The target is a volume per atom of 31.48 Å³ for SbSeI (Pnma), within 0.01 Å³. The setting to vary is the strain along [010] under uniaxial stress. Each run uses rev-vdW-DF2 in VASP 6.6.1. We can run the calculation at -1, -0.5, 0, +0.5 and +1 % only.

The calculation at 0 % comes first. It gives 31.64 Å³.

At this point the value is too high. The next setting follows from a known fact: stretching a crystal usually gives it more volume. So we take -1 %. This gives 31.48 Å³.

That is close enough. The search took two runs.